## Tuning the strain normal to the plane of Al5Co2 (P6_3/mmc) by biaxial strain in the (0001) plane

To find the biaxial strain in the (0001) plane that brings the strain normal to the plane of Al5Co2 (P6_3/mmc) to 0.7 % (within 0.2 %), a series of PBEsol calculations was run in Quantum ESPRESSO 7.5. Only the following settings can be checked: -3, -1.5, +1.5 and +3 %.

At +3 %, the starting point, the result is -1.4 %. Current result: too low. It is known that a crystal that is stretched in a plane usually gets thinner across it. That points to -1.5 %, which gives 0.8 %. The result meets the target (0.7 %) within tolerance. Search complete.